## Search among crystals that contain phosphorus for a given shear modulus

Target: a shear modulus of 99.1 GPa, within 4.0 GPa, among 13 crystals that contain phosphorus. Each candidate is calculated separately with PET-OMAD-S in UPET. For each candidate, the mean nearest-neighbour distance from earlier calculations is as follows.

```
candidate,mean nearest-neighbour distance (Å)
Rb3Lu2P3 (R-3m),2.910
AlGa3B2P6 (Cm),2.123
Cs4HgP2 (R-3m),3.047
CuPN2 (I-42d),1.759
AlBPN (P3m1),1.768
LuAlP2 (P3m1),2.431
Al7SbAs5P (R3m),2.452
In6SbAs2P3 (P-4m2),2.596
Cd2Sn2AsP3 (C2),2.539
Cd4P6ICl (C2),2.414
Ga3InSbP3 (Pmm2),2.424
Ga4SbP2N (P-4m2),2.269
In4SbAs2P (Cm),2.616
```

In earlier results for crystals that contain phosphorus, mean nearest-neighbour distance and shear modulus mostly move in opposite directions, with a larger mean nearest-neighbour distance corresponding to a lower shear modulus. Candidates are chosen accordingly.

Run 1: Cs4HgP2, shear modulus 6.2 GPa. The result is too low. AlBPN, with a smaller mean nearest-neighbour distance of 1.768 Å, follows and gives 101.2 GPa. This meets the target within the tolerance, and the search among the crystals ends here.